Task for Sb (Pm-3m): tune the pressure until the mean nearest-neighbour distance hits 3.0326 Å, within 0.0040 Å. All runs use LDA in CP2K. The only settings we can calculate are 0, 1.5, 3, 4.5 and 6 GPa.

The run at 0 GPa gives 3.0552 Å. We know that pressure usually brings the atoms closer together. With the value too high, the next setting is 3 GPa, and it returns 3.0073 Å. From the last two runs a straight line gives roughly 1.4 GPa. We take 1.5 GPa as the nearest setting. Result: 3.0302 Å. That is within the tolerance. The search takes three runs in total.